Control of the lattice parameter c of Zn3SO2 (Imm2) through the pressure

The aim was a lattice parameter c of 4.5046 Å for Zn3SO2 (Imm2), within 0.0100 Å, by varying the pressure. Calculations used PET-OMAD-S in UPET. Only 0, 3, 6 and 12 GPa are available as settings for the runs.

A first calculation at 0 GPa yields 4.7349 Å. The current result is too high. Because pressure usually shortens the lattice parameters, the search moved to 6 GPa, which gave 4.6252 Å.

A straight line through the last two runs points to about 12.6 GPa. The run at 12 GPa, the nearest setting, gives 4.5038 Å. The target was 4.5046 Å, and this result is within the tolerance. The search ended after three runs.